The task is to find the biaxial strain in the (001) plane that brings the Fermi velocity of MnCoNiPt (Pmmm) to 2.932 ×10⁵ m/s, within 0.010 ×10⁵ m/s. Each run is a calculation with PBE in VASP. The allowed settings are 0, +1.5, +3 and +4.5 %, and no others.

A first calculation at +3 % yields 2.903 ×10⁵ m/s. This is too low. One run alone does not tell us which way to go, so we try +4.5 %. It gives 2.928 ×10⁵ m/s. This is within the tolerance. The search ends here.